**Screening crystals of space group Imma by maximum zone-centre phonon frequency without LO shift**

The question is which of 9 crystals of space group Imma has a maximum zone-centre phonon frequency without LO shift of 618.6 cm⁻¹, within 10.0 cm⁻¹. We calculate the maximum zone-centre phonon frequency without LO shift one candidate at a time, with PET-OMat-S in UPET 0.3.1.

The table below gives the volume per atom of the candidates, as found in earlier calculations.

```
candidate  volume per atom (Å³)
NaMnFeO4                  11.60
AlGaTe3                   29.20
PdWS4                     20.43
AlGaSe3                   22.28
ZnCoNiO4                  10.10
FePtB2                     9.47
MnFeAgO4                  11.98
AlGaS3                    18.53
GdFePt                    17.82
```

For crystals of space group Imma, earlier results suggest that where the volume per atom is larger, the maximum zone-centre phonon frequency without LO shift is mostly lower. That points us toward the next candidate.

1. For GdFePt, the first candidate, the maximum zone-centre phonon frequency without LO shift is 228.2 cm⁻¹.
2. That is too low, so we turn to a crystal with a smaller volume per atom: FePtB2, whose volume per atom is 9.47 Å³. It gives 672.3 cm⁻¹.
3. If we draw a straight line through the last two results, the target falls at a volume per atom of roughly 10.48 Å³. The closest candidate left is ZnCoNiO4, at 10.10 Å³, which yields 637.1 cm⁻¹.
4. The result exceeds the target. Next comes NaMnFeO4, with a larger volume per atom of 11.60 Å³, and it gives 624.6 cm⁻¹.

This is the crystal we were looking for, and the search ends here.